This section searches 14 crystals that contain scandium for a crystal with a density of states near the Fermi level of 0.179 states/eV per atom, to within 0.030 states/eV per atom. Each candidate in turn is calculated in GPAW with PBEsol.

For every candidate the mean nearest-neighbour distance is already known from earlier calculations. The table below collects these values.

\begin{tabular}{lr}
\hline
candidate & mean nearest-neighbour distance (Å) \\
\hline
ScTaInC (P6\_3mc) & 2.403 \\
ScNi3 (Cu3Au type) & 2.584 \\
LiScZn4Ge4 (P4mm) & 2.545 \\
ScTe (rock salt) & 2.898 \\
ScPb2PSe6 (Fm-3m) & 2.632 \\
Sc2Al (P6\_3/mmc) & 2.881 \\
ScNbSi4 (F222) & 2.590 \\
Sc2ZrHf5N2 (Amm2) & 2.358 \\
ScC (rock salt) & 2.317 \\
ScTaCd2O6 (P4/mmm) & 2.092 \\
MgSc2Al (Heusler) & 2.974 \\
SrScB4C4 (P4/m) & 1.751 \\
Sc3InB (Pm-3m) & 2.508 \\
Sc2TiAgN4 (P-6m2) & 2.044 \\
\hline
\end{tabular}

Within crystals that contain scandium, earlier results show the density of states near the Fermi level mostly rising as the mean nearest-neighbour distance does, so that a larger mean nearest-neighbour distance points to a higher density of states near the Fermi level. This guides the selection. The search starts with MgSc2Al. Its density of states near the Fermi level is 0.661 states/eV per atom. Being too high, the value points to a smaller mean nearest-neighbour distance. Accordingly, Sc3InB (2.508 Å) is calculated next, giving 0.933 states/eV per atom. With Sc3InB, the result departs from the target rather than approaching it. This shows that the mean nearest-neighbour distance is not all that matters, and the search continues. With the last value too high, Sc2TiAgN4 is taken next, as its mean nearest-neighbour distance (2.044 Å) is smaller. The calculation yields 0.202 states/eV per atom. With this result inside the tolerance, the search among the crystals stops here.